This entry tracks a search for the pressure that brings the phonon-limited resistivity at 300 K of TaN (P-62m) to 10.64 μΩ cm, within 0.04 μΩ cm, using PBEsol calculations in the unnamed code. Bear in mind that we can only look at 0, 3, 6 and 9 GPa, since those are the settings for which runs can be done here.

A first calculation at 3 GPa yields 10.35 μΩ cm. That is too low, and one run alone does not show which way to move, so a second run was made at 9 GPa. It gives 9.81 μΩ cm. From the last two runs, a linear estimate places the target at about -0.2 GPa. At 0 GPa, the closest available setting, the result is 10.64 μΩ cm. That meets the target within the tolerance, which ends the search after three runs.

The following table gathers the runs described above, listed in the sequence in which they were made.

```
pressure (GPa)  resistivity from phonons at 300 K (μΩ cm)
3                                                   10.35
9                                                    9.81
0                                                   10.64
```